For MoS2 (P6_3/mmc), the question is which isotropic strain gives an energy above the undeformed crystal of 21 meV/atom, to within 1 meV/atom. It is answered with PBEsol calculations in the unnamed plane-wave code. Runs can be performed only at +0.6, +1.2, +1.8 and +2.4 %.

The first run, at +0.6 %, gives 1 meV/atom. With the result too low and given that the energy rises as the crystal is deformed further, the search moves to +1.8 %: 12 meV/atom.

That moved towards the target but fell short. Going further, to +2.4 %, gives 21 meV/atom. That is close enough to 21 meV/atom, and the search finishes here.

The complete set of runs, listed in the order performed, is as follows.

\begin{tabular}{lr}
\hline
strain (\%) & energy above the undeformed crystal (meV/atom) \\
\hline
0.6 & 1 \\
1.8 & 12 \\
2.4 & 21 \\
\hline
\end{tabular}